This entry seeks the strain along [001] under uniaxial stress at which KLaTi2O6 (I-42m) has a mean nearest-neighbour distance of 2.0978 Å. A deviation of 0.0006 Å is accepted. The runs use PET-OMat-S in UPET. The permitted settings are -1, 0, +1 and +2 %. Runs at other settings are not possible.

Run one is at 0 %. It gives 2.1038 Å. The result up to now is too high. The relevant fact is that stretching a crystal usually moves its atoms apart. This points toward -1 %. At -1 % the value is 2.0980 Å. This is close enough to the target. No further runs are needed.